The biaxial strain in the (10-10) plane is varied until the strain normal to the plane of Ti3Ta3Al2C4 (P3m1) comes to -0.259 %, within 0.060 %. The runs use PBE in GPAW 26.7.0. A run can be set up at -1, -0.5, +0.5 and +1 %, but not at any other setting.

The first setting is -0.5 %, and it gives 0.296 %. So far the result is too high. It is known that a crystal that is stretched in a plane usually gets thinner across it. This points to +0.5 % as the next setting, which gives -0.279 %. This is within the tolerance. The search is complete. Interpolated between the runs, -0.259 % itself lies at about +0.465 %.